**AlGa2P3 (Cm): pressure required for a given change in volume per atom**

The pressure at which the change in volume per atom of AlGa2P3 (Cm) equals −4.548 %, to within 0.200 %, is found by calculations in the chgnet package with CHGNet 0.3.0. Runs can be carried out at 1, 2, 3 and 4 GPa and at no other setting.

A first calculation at 1 GPa returns −1.246 %. The first run used a setting at one end of the range, and its value was too high. Only settings on one side remain, so the next run uses 2 GPa. It gives −2.503 %.

From the last two runs, a straight line puts the target near 3.6 GPa. Taking the closest setting, 4 GPa, gives −4.559 %. The tolerance is met, so no further run is needed.